Which of these 11 crystals that contain magnesium has a minimum direct gap of 4.265 eV, within 0.100 eV? We calculate the minimum direct gap one candidate at a time with r2SCAN+rVV10 in the unnamed plane-wave code. For each candidate, the volume per atom is already known from earlier calculations, as listed here.

```
candidate   structure  volume per atom (Å³)
MgS              Cmcm                19.977
MgZrGe2O5        P3m1                15.102
MgZnTe2         I-42d                30.701
MgCN2        P6_3/mmc                10.750
MgHf2ZnO6          R3                11.396
MgH2O2          P-3m1                 7.844
Sr3MgNb2O9      P-3m1                12.732
MgZn2Ge3O6       P3m1                14.664
MgHfO3            R3c                11.269
MgZnSi2N4          Pc                10.381
Mg3ZnO4         Pm-3m                 9.344
```

For crystals that contain magnesium, earlier results point to a pattern: when the volume per atom is larger, the minimum direct gap is mostly smaller. We choose candidates with that in mind.

The first calculation, for MgS, gives a minimum direct gap of 3.822 eV. Below the target, so a smaller volume per atom is next: MgZrGe2O5 with 15.102 Å³. Result: 1.509 eV. The result for MgZrGe2O5 moved away from the target, against the rule of thumb, so volume per atom is not all that counts. We continue. Since that is too low, we choose MgH2O2, with a smaller volume per atom of 7.844 Å³, and obtain 5.253 eV. A straight line through the last two results puts the target at a volume per atom of about 9.759 Å³. The nearest remaining candidate is Mg3ZnO4, at 9.344 Å³, and it gives 4.324 eV. That matches the target 4.265 eV within the tolerance, so this is the crystal we wanted.